Finding the biaxial strain in the (111) plane that gives AlN (rock salt) the wanted minimum direct gap

Task: find the biaxial strain in the (111) plane at which the minimum direct gap of AlN (rock salt) reaches 5.985 eV, within 0.050 eV. We answer this with PBE+D4 calculations in CP2K. Only the settings -1.6, -0.8, 0, +0.8 and +1.6 % can be used for the runs.

At −1.6 %, the first run gives 6.151 eV. The first setting was at the edge of the range. Its result is too high. The remaining settings all lie on one side of it. Next comes 0 %, which gives 5.817 eV.

A straight line through the last two runs reaches the target at about −0.80 %. The nearest available setting is −0.8 %. It gives 5.989 eV. This is close enough to 5.985 eV. We stop after three runs.